Calculations with LDA in VASP 6.6.1 were made to find at which strain along [1-100] under uniaxial stress the uniaxial stress of Zn3CdSe3S (R3m) would come to -1.4 GPa, with a tolerance of 0.1 GPa. Only the settings -2, -1, +1 and +2 % were open to calculation.

A first run was made at -1 %. It gave -0.7 GPa. So far the result had been too high. It is known that more stretching needs more tensile stress. The search therefore moved to -2 %, and this gave -1.4 GPa. This result met the target of -1.4 GPa within the tolerance, which ended the search after two runs.